Locating the biaxial strain in the (0001) plane at which MoTeSe (P-6m2) attains a given volume per atom

The aim here is to find the biaxial strain in the (0001) plane for which MoTeSe (P-6m2) has a volume per atom of 21.603 Å³, within 0.060 Å³, using LDA calculations in SIESTA. Runs are limited to -2, -1, 0, +1 and +2 %, and no intermediate settings are available.

At +2 %, the starting point, the result is 22.595 Å³. So far the value is too high. It is known that stretching a crystal usually gives it more volume. The search therefore moves to +1 %, which gives 22.269 Å³.

A straight line through the last two runs reaches the target at about −1.0 %. The nearest available setting is −1 %, which gives 21.622 Å³. The deviation from the target is now within the tolerance. In all, three runs were made.